## Matching a required longitudinal speed of sound within crystals of three elements

Among 11 crystals of three elements, a crystal with a longitudinal speed of sound of 7.757 km/s (tolerance 0.200 km/s) is sought. Candidates are calculated one after the other with PBEsol using the unnamed plane-wave code.

Values of the volume per atom are available for all candidates from earlier calculations. They are set out in the following table.

| candidate | volume per atom (Å³) |
|---|---|
| GaNi9Ge2 (P-3m1) | 11.0 |
| Nb4CN2 (I4/mmm) | 11.9 |
| Ga2BP3 (Cmc2_1) | 16.8 |
| Nb2CuSi2 (Immm) | 14.3 |
| CuPdSn2 (P-3m1) | 19.0 |
| TiNb2N3 (Cmcm) | 10.1 |
| Nb3AlCu2 (P4/mmm) | 15.1 |
| AlCuRh2 (Pmm2) | 13.1 |
| Hg4SeS3 (Pmm2) | 26.2 |
| ZrGe3O8 (Cmmm) | 10.3 |
| SrCaO4 (C2/m) | 13.4 |

For crystals of three elements, a lower longitudinal speed of sound has mostly been found together with a larger volume per atom in earlier results, and candidates are chosen on this basis. For TiNb2N3, the first candidate, a longitudinal speed of sound of 8.751 km/s is calculated. The value exceeds the target. Next, AlCuRh2 is chosen for its larger volume per atom (13.1 Å³), and 5.967 km/s is obtained. A straight line through the last two results puts the target at a volume per atom of about 11.2 Å³. Of the candidates left, GaNi9Ge2 comes nearest, at 11.0 Å³. It gives 6.059 km/s. Since the result is too low, a smaller volume per atom is required. The candidate ZrGe3O8 (10.3 Å³) gives 7.944 km/s. The target, 7.757 km/s, is met by this crystal, which is therefore the one sought.